**Finding the thickness of a film with (001) faces at which Na4SnS4 (P-42_1c) reaches a given band gap**

Consider Na4SnS4 (P-42_1c). Calculations with PBE in SIESTA 5.4.2 are used to find the thickness of a film with (001) faces at which its band gap equals 2.168 eV, to within 0.006 eV. The calculations were done on structures relaxed beforehand with a separate method, PBEsol. Runs are available only at 3.5, 6.9, 10.4 and 13.9 Å, and no intermediate settings may be used.

The first run, at 6.9 Å, gives 2.220 eV. The value is above the target. Since one run alone does not show the direction, we try 13.9 Å next and obtain 2.171 eV. This is within the tolerance of the target, so the search ends here.